## A search over share of Mg replaced by Ba for a chosen Debye temperature of MgS (rock salt)

The aim was to find the share of Mg replaced by Ba at which the Debye temperature of MgS (rock salt) reached 250.0 K, within 10.0 K. This was done with PBEsol calculations in VASP. Only the settings 0, 25, 50, 75 and 100 % were available for the runs.

At 25 %, the first run gave 403.9 K.

The value lay above the target, but one run did not indicate the direction of change. A second run at 75 % gave 280.0 K.

Continuing in the same direction as the last step, a run at 100 % gave 253.1 K.

The result lay within the tolerance of the target, so the search for 250.0 K was complete after three runs.

Each run described above appears in the table below, ordered by when it was made.

<table>
<tr><th>share replaced (%)</th><th>elastic Debye temperature (K)</th></tr>
<tr><td>25</td><td>403.9</td></tr>
<tr><td>75</td><td>280.0</td></tr>
<tr><td>100</td><td>253.1</td></tr>
</table>